I wanted to find the strain along [001] under uniaxial stress at which Ta3W3N4 (P4mm) has a density of 16.094 g/cm³ (tolerance 0.010 g/cm³), so I ran VASP 6.6.1 with optB88-vdW at several settings. Of all the settings, only 0, +0.75, +1.5 and +2.25 % are open to me for runs.

I started at 0 % and got 16.155 g/cm³. The value so far was too high. Since stretching a crystal usually lowers its density, I knew which side to go to, and the next run at +0.75 % gave 16.087 g/cm³. This meets the target of 16.094 g/cm³ within the tolerance, and I ended the search after two runs. Interpolating between the runs, exactly 16.094 g/cm³ would be reached at about +0.673 %.